### Selecting from crystals of two elements by mean nearest-neighbour distance

The target is a mean nearest-neighbour distance of 2.85 Å, with a tolerance of 0.04 Å, among 9 crystals of two elements. Each candidate is calculated in turn with rMS-RPBEl in VASP.

Known values of mean atomic mass for all candidates are listed here.

| candidate | structure | mean atomic mass (u) |
|---|---|---|
| CdTe | zinc blende | 120 |
| Ta2Co | I4/mcm | 140 |
| Cu2Ag | cubic Laves | 78 |
| TaAu | P4/mmm | 189 |
| TeO3 | R-3c | 44 |
| TiSi | CsCl type | 38 |
| SiO2 | P4_12_12 | 20 |
| ZrO2 | P4_2/nmc | 41 |
| NbSe | NiAs type | 86 |

Guided by earlier results for crystals of two elements, the search assumes that a higher mean atomic mass mostly means a larger mean nearest-neighbour distance.

First in line is ZrO2, with a mean nearest-neighbour distance of 2.07 Å.

With the result too low, Ta2Co follows, having a higher mean atomic mass of 140 u. It gives 2.55 Å.

Too low. The search turns to TaAu, whose mean atomic mass of 189 u is higher, and finds 2.88 Å.

That makes it the crystal sought, and the search stops after three runs.